Take 12 films with (10-10) faces. We're looking for an ionisation energy of 6.147 eV, to within 0.060 eV. We compute one candidate at a time, with HSEsol in VASP 6.6.1. One thing to know: the crystal structures came from an earlier relaxation with PBE.

Earlier calculations gave the band gap for every candidate. The table lists them.

| candidate | crystal structure | film | band gap (eV) |
|---|---|---|---|
| Sn2PbS3(10-10) | P-3m1 | 14.5 Å | 1.17 |
| YAl2N3(10-10) | P-3m1 | 13.4 Å | 1.15 |
| Sc2GaN3(10-10) | P-3m1 | 10.9 Å | 1.95 |
| Zn3Se2S(10-10) | P6_3mc | 6.9 Å | 2.86 |
| CuCl(10-10) | wurtzite | 13.2 Å | 2.63 |
| AlN(10-10) | wurtzite | 5.4 Å | 3.68 |
| Zn2SeS(10-10) | P6_3mc | 6.8 Å | 2.61 |
| SiC(10-10) | wurtzite | 13.4 Å, H-capped | 3.51 |
| MgTe(10-10) | NiAs type | 7.3 Å | 2.19 |
| ZnTe(10-10) | wurtzite | 11.3 Å | 2.37 |
| BP(10-10) | wurtzite | 8.3 Å | 1.45 |
| ZnS(10-10) | P6_3mc | 16.7 Å | 2.86 |

We look at earlier results for films with (10-10) faces. Those with a larger band gap mostly show a higher ionisation energy. So we choose with that in mind.

We start with Zn3Se2S(10-10). Its ionisation energy comes out at 6.419 eV. The value is too high, so we move to a smaller band gap. We take CuCl(10-10) (2.63 eV) and get 6.687 eV. The result for CuCl(10-10) moved away from the target. That goes against the rule of thumb. So the band gap isn't all that counts. We keep going. As the result was too high, MgTe(10-10) followed, with a smaller band gap of 2.19 eV. It gave 6.168 eV. 6.168 eV for MgTe(10-10). That's close enough to 6.147 eV, and we stop after three runs.